The aim is to find the biaxial strain in the (010) plane at which the minimum direct gap of WMoTe3S (Imm2) equals 0.61 eV to within 0.01 eV. I use LDA calculations carried out with SIESTA 5.4.2. Only the settings -3, -2, -1 and 0 % could be computed, so the answer has to be chosen from among them.

I begin at −3 %, where I find 0.65 eV. My first result, obtained at one limit of the settings, exceeded the target. With only one direction left to explore, I ran −2 % next and obtained 0.61 eV. This is close enough to 0.61 eV to meet the tolerance, and I stopped there.